## Search among films that contain aluminium for a specified electron affinity

An electron affinity of 4.43 eV, within 0.05 eV, was sought among 10 films that contain aluminium by calculating one candidate at a time with PBE in CP2K.

The band gap of each candidate, as known from earlier calculations, is listed in the following table.

| candidate | crystal structure | film | band gap (eV) |
|---|---|---|---|
| Al3GaIn2N6(10-10) | P31m | 14.8 Å | 1.3 |
| Al2CO(11-20) | R3m | 6.5 Å | 0.3 |
| NbAlO4(100) | C2/m | 11.7 Å | 3.3 |
| ScAlIn2N4(010) | Cm | 8.6 Å | 1.1 |
| TaAlO4(010) | Pbcn | 11.4 Å | 3.3 |
| Al4AsP3(11-20) | R3m | 9.8 Å | 1.0 |
| AlSb(110) | zinc blende | 19.8 Å | 0.7 |
| AlGaTeO6(100) | P-42_1m | 9.1 Å | 1.0 |
| ScAlO3(11-20) | R-3 | 5.1 Å | 3.2 |
| AlGa2AsPN(010) | – | 7 Å, As at the surface | 1.7 |

Earlier results for films that contain aluminium show that those with a larger band gap mostly have a smaller electron affinity. This relation was used to guide the choice of candidates.

The calculation for ScAlIn2N4(010), taken first, gave 3.79 eV.

Too low a result led to the choice of a crystal with a smaller band gap, namely Al2CO(11-20) (0.3 eV), which yielded 4.38 eV.

The search was accordingly concluded, this crystal being the one that was looked for.